Finding the share of Te replaced by Se at which CdTe (zinc blende) reaches a wanted lattice parameter a

I search for the share of Te replaced by Se at which the lattice parameter a of CdTe (zinc blende) comes to 6.4932 Å, accepting a deviation of 0.0200 Å. Each run is an OFR2 calculation in VASP. Only the following settings can be computed: 0, 25, 50, 75 and 100 %.

Starting at 75 %, I get 6.1896 Å. The result falls short of the target. I do not yet know the direction, so I try 25 % next, giving 6.3909 Å. That moved toward the target but fell short. I continue to 0 % and get 6.4939 Å. The result lies within the tolerance, and I end the search. I estimate by interpolation between the runs that exactly 6.4932 Å corresponds to about 0.2 %.